# Finding the right thickness of a film with (100) faces for a chosen mean nearest-neighbour distance in RbLiSe (P4/nmm)

We look for the thickness of a film with (100) faces that gives RbLiSe (P4/nmm) a mean nearest-neighbour distance of 2.8614 Å, within 0.0030 Å. Each run is a PET-MAD-S 1.6 calculation in UPET. Runs were possible at a fixed set of settings only. These were 6.8, 11.4, 16 and 20.5 Å.

The search begins at 11.4 Å, with a result of 2.8139 Å. The result is below the target. We need a second point to learn the direction. At 16 Å, we get 2.8424 Å. The value moved toward the target but stopped short. The next run, at 20.5 Å, gives 2.8596 Å. That meets the target of 2.8614 Å, so the search is over.